# Finding a crystal with a given maximum zone-centre phonon frequency without LO shift among crystals that contain selenium

Exercise: which of 14 crystals that contain selenium has a maximum zone-centre phonon frequency without LO shift of 348.33 cm⁻¹, within 10.00 cm⁻¹? The maximum zone-centre phonon frequency without LO shift is calculated with SevenNet-0 in SevenNet, one candidate at a time. For every candidate we already know the mean atomic mass. The table gives it.

| candidate | mean atomic mass (u) |
|---|---|
| Mg2HgTe2Se (P3m1) | 97.23 |
| ZnHgTeSe (Pmm2) | 118.14 |
| Hg8Te3Se2S3 (P4mm) | 140.10 |
| MgCd4Se2S3 (Cm) | 72.81 |
| Cd2SeSO8 (Pm) | 38.65 |
| Zn6Te5Se (C2/m) | 92.44 |
| Zn3Be3Se2S4 (Cm) | 42.45 |
| Pb2SeS (P3m1) | 131.36 |
| Hg3Se2S (I-4m2) | 131.96 |
| La4SeSO4 (P2/m) | 73.07 |
| Cd2PbTe2Se (Cm) | 127.70 |
| CdAg2GeSe2S2 (Fmm2) | 77.86 |
| AlInSe3 (R-3) | 75.74 |
| AlGaCu2Se4 (P-3m1) | 67.46 |

Earlier results for crystals that contain selenium show that those with a higher mean atomic mass mostly have a lower maximum zone-centre phonon frequency without LO shift. We use this to choose the next candidate.

1. First we calculate AlInSe3. This gives 274.43 cm⁻¹.
2. The result lies below the target. So we turn to MgCd4Se2S3, which has a lower mean atomic mass of 72.81 u. Its value is 241.93 cm⁻¹.
3. For MgCd4Se2S3 the value moved the wrong way. The rule of thumb fails here. The mean atomic mass alone does not decide the result. We continue. We are too low. A crystal with a lower mean atomic mass should help. Zn3Be3Se2S4 has 42.45 u and gives 528.55 cm⁻¹.
4. Fit a straight line to the last two results. The target then lies at a mean atomic mass of roughly 61.54 u. So we take AlGaCu2Se4, whose mean atomic mass is 67.46 u. It gives 344.03 cm⁻¹.

The search ends here, since this crystal is the one we looked for.